For BN (P6_3/mmc), the shear strain between [11-20] and [1-100] that gives a mean nearest-neighbour distance of 1.4429 Å within 0.0005 Å is determined with GFN1-xTB, using tblite 0.8.0. Runs are possible only at the following settings: 0, +1.12, +2.25 and +3.38 %.

The search is started at +2.25 %, where 1.4390 Å is obtained. The value lies below the target. To establish the direction, a further run is made at 0 %, which gives 1.4462 Å. A straight-line estimate through the last two points gives about +1.0 %. The nearest available setting is +1.12 %, and it yields 1.4426 Å. This lies within the tolerance of the target, and the search is stopped here.